For NbO2 (I4_1/a), the pressure that gives a volume per atom of 11.358 Å³ within 0.010 Å³ is determined with HSE06, using the unnamed plane-wave code. Only the settings 0, 1.5, 3 and 6 GPa are available for runs.

The first run, at 0 GPa, gives 11.622 Å³. The value obtained so far is too high. Since pressure lowers the volume per atom, 3 GPa was run next, and 11.489 Å³ was obtained. A straight-line estimate through the last two points gives about 6.0 GPa. The nearest available setting is 6 GPa, and it yields 11.360 Å³. This lies within the tolerance of the target, and the search is stopped here.